It was to be found which of 10 crystals of three elements reaches a mean nearest-neighbour distance of 1.97 Å, within 0.03 Å. For this, the candidates were calculated one at a time with vdW-DF-cx, using SIESTA 5.4.2. For each candidate, the mean atomic mass, which was known beforehand, is given in the following table.

| candidate | structure | mean atomic mass (u) |
|---|---|---|
| HfNiSn | half-Heusler | 118.63 |
| LiCuBi | half-Heusler | 93.16 |
| KTaS3 | R3c | 63.25 |
| Cd4TeSe3 | P-43m | 101.77 |
| TaAgS3 | R3c | 77.00 |
| Bi2SeO2 | I4/mmm | 105.79 |
| VCrO3 | R3c | 30.19 |
| LiNbO3 | R-3c | 29.57 |
| HfTaC2 | R-3m | 95.87 |
| In5Sb3As2 | R3m | 108.92 |

Among crystals of three elements, earlier results indicate that the mean nearest-neighbour distance is mostly larger where the mean atomic mass is higher. This served as a guide in the search. For HfNiSn, the first candidate, the mean nearest-neighbour distance came out as 2.63 Å. The result exceeded the target, and LiNbO3, whose mean atomic mass was 29.57 u, was chosen for its lower mean atomic mass. It gave 1.99 Å. This crystal is therefore the one that was looked for, and the search was ended there.